# Finding the pressure that gives InCuO (P4_322) a target mean nearest-neighbour distance

The question here is at which pressure the mean nearest-neighbour distance of InCuO (P4_322) reaches 1.9718 Å, within 0.0020 Å. We answer it with r2SCAN calculations in VASP. Runs can be done at 0, 1.5, 3, 4.5 and 6 GPa, but not at any setting in between or beyond.

Our starting point is 0 GPa, which gives 1.9987 Å.

The current result is too high. Given that pressure usually brings the atoms closer together, the setting 1.5 GPa is the sensible next step, and it yields 1.9876 Å.

A linear estimate from the last two runs points to about 3.6 GPa. We use 3 GPa, the nearest setting we can run, and obtain 1.9795 Å.

A straight line through the last two runs reaches the target at about 4.4 GPa. The nearest available setting is 4.5 GPa, which gives 1.9731 Å.

That meets the target: at 4.5 GPa the result is 1.9731 Å, after four runs in total.